**Targeting a given transverse speed of sound within crystals that contain mercury**

Target: a transverse speed of sound of 1.479 km/s within 0.020 km/s, among 8 crystals that contain mercury. Each candidate was calculated individually with PET-MAD-S 1.6 using UPET 0.3.1. The following table lists the known mean atomic mass of each candidate.

| candidate | mean atomic mass (u) |
|---|---|
| Cd4HgTe4S (Imm2) | 119.3 |
| CdHgTeSe (R3m) | 129.9 |
| ZnCd2HgTe2Se2 (Pc) | 113.0 |
| Mg2Hg3Te4Se (Imm2) | 124.0 |
| Hg3PbS4 (P-43m) | 117.2 |
| Zn2Cd3HgS6 (P3m1) | 71.7 |
| ZnCdHg2SeS3 (Pmm2) | 94.3 |
| Mg3CdHgSe5 (Imm2) | 78.1 |

The choice of candidates relied on earlier results for crystals that contain mercury, in which the transverse speed of sound is mostly lower where the mean atomic mass is higher.

The search starts with Mg3CdHgSe5, which gives 1.865 km/s. Since the value exceeds the target, ZnCd2HgTe2Se2 was taken next because of its higher mean atomic mass of 113.0 u. The result is 1.634 km/s. To lower the result, a candidate with a higher mean atomic mass was selected: Mg2Hg3Te4Se, with 124.0 u. It gives 1.424 km/s. Linear estimate: a mean atomic mass of about 121.1 u. Nearest remaining candidate: Cd4HgTe4S, with 119.3 u. Result: 1.470 km/s. With this result within the tolerance, the search is complete. It required four runs.